Finding the strain along [11-20] under uniaxial stress that gives AlGa6As4P3 (R3m) a chosen volume per atom

This search uses PBEsol in VASP to find the strain along [11-20] under uniaxial stress at which AlGa6As4P3 (R3m) reaches a volume per atom of 21.22 Å³ within 0.03 Å³. Keep in mind that the search is limited to the settings -3, -1.5, 0, +1.5 and +3 %, because runs can only be carried out at these.

Our first calculation is at 0 %. The result is 21.57 Å³. The result so far is too high. Since stretching a crystal usually gives it more volume, the next setting should lie on the side that corrects this, so we ran -1.5 %, which gave 21.40 Å³.

The last two runs define a straight line, and it meets the target at about -3.1 %. Since -3 % is the nearest setting we can use, we run there and find 21.22 Å³. This result meets the target within the tolerance, so we stopped the search at this point.

To see the runs side by side, the table below gives each of them in the order it was carried out.

```
strain (%)  volume per atom (Å³)
0                          21.57
-1.5                       21.40
-3                         21.22
```